Calculations with G0W0@PBE in VASP are used to find which of 12 crystals of space group Cm reaches a band gap of 1.1 eV, within 0.1 eV. We go through the candidates one by one. These results rest on structures relaxed with r2SCAN, which is another method than the one used here.

The mean atomic mass is already known for every candidate. It is listed below.

| candidate | mean atomic mass (u) |
|---|---|
| Ge2TeS | 76.2 |
| BaSrTi2O6 | 41.7 |
| Al5GaSb2P4 | 47.7 |
| In3AsP2 | 80.2 |
| YGaIn4N6 | 58.5 |
| HfGa2MoO8 | 45.2 |
| Pb4TeSO10 | 71.8 |
| Sr2Mg3CdBi2Sb2 | 102.2 |
| Ge5Te4S | 90.6 |
| AlGa2InAs4 | 72.6 |
| Al2InAsP2 | 50.9 |
| Mg2SiSnO6 | 29.1 |

Among crystals of space group Cm, a higher mean atomic mass has mostly gone with a smaller band gap in earlier results. This helps us decide which candidate to try.

We start the search with Al2InAsP2 and obtain 2.1 eV.

We are above the target, so the next crystal should have a higher mean atomic mass. Pb4TeSO10 fits, with 71.8 u, and gives 3.6 eV.

For Pb4TeSO10 the value went the wrong way, although the rule of thumb said otherwise. The mean atomic mass alone does not decide the outcome, and we continue. We are above the target, so the next crystal should have a higher mean atomic mass. Sr2Mg3CdBi2Sb2 fits, with 102.2 u, and gives 1.1 eV.

That value is near enough to the target, and we stop here with this crystal.